## Finding the right pressure for a chosen volume per atom in ZrHfCo4Si4 (Cmmm)

At which pressure does the volume per atom of ZrHfCo4Si4 (Cmmm) reach 13.43 Å³, within 0.03 Å³? Calculations with PBE in VASP can answer this. Runs were possible at a fixed set of settings only. These were 0, 2.5, 5 and 10 GPa.

A first calculation at 10 GPa gives 12.81 Å³. It is known that pressure lowers the volume per atom. With the value too low, the search turns to 2.5 GPa. The result there is 13.27 Å³. A straight line through the last two runs hits the target at about −0.1 GPa. The nearest available setting is 0 GPa. It gives 13.44 Å³. This is close enough to the target of 13.43 Å³. The search stops after three runs.